This search determines the share of Al replaced by In that gives ScAl3O6 (R3) an elastic constant C12 of 164.35 GPa within 0.90 GPa. Each run is a PBEsol calculation in GPAW 26.7.0. No runs can be made at settings other than 0, 33.3, 66.7 and 100 %.

The search begins at 66.7 %, which gives 154.79 GPa. The result lies below the target. With only one run the trend is unknown, so 0 % is tried next and gives 172.26 GPa.

The last two runs define a straight line that meets the target at about 30 %. Running at the nearest available setting, 33.3 %, gives 164.72 GPa. This run is within the tolerance. No further settings are tried.